I was looking for one among 11 crystals that contain carbon with a band gap of 1.948 eV, to within 0.200 eV. Each candidate was calculated in turn in GPAW 26.7.0 using PBE0@PBE. The crystal structures had been relaxed with r2SCAN before these calculations.

The table below gives the known mean atomic mass of each candidate.

| candidate | mean atomic mass (u) |
|---|---|
| SrCN2 (R-3m) | 31.9 |
| SiC (wurtzite) | 20.0 |
| CaAl2C2 (P-3m1) | 23.6 |
| CaCd2C3N6 (C2/m) | 32.1 |
| SrAs2C (R-3m) | 62.4 |
| ZrSiC2 (R3m) | 35.8 |
| SnC (zinc blende) | 65.4 |
| SnC (P3m1) | 65.4 |
| Ca4CBr4 (I4/mmm) | 54.7 |
| LaCBrN2 (P2_1/m) | 51.8 |
| BaMgC2O6 (R-3m) | 28.2 |

In earlier results for crystals that contain carbon, the band gap was mostly smaller when the mean atomic mass was higher, which I used to pick the next candidate.

The search began with SiC, for which I got 3.815 eV. Too high, so I moved to a higher mean atomic mass and tried ZrSiC2, whose mean atomic mass is 35.8 u. The result was 2.441 eV. Since the value was too high, I went for LaCBrN2, with a higher mean atomic mass of 51.8 u. It came out at 6.030 eV. The step to LaCBrN2 led away from the target, against expectation, so the mean atomic mass did not tell the whole story. The search continued. Since the value was too high, I went for SnC (zinc blende), with a higher mean atomic mass of 65.4 u. It came out at 2.068 eV. The result was within the tolerance, so the search among the crystals ended here after four runs.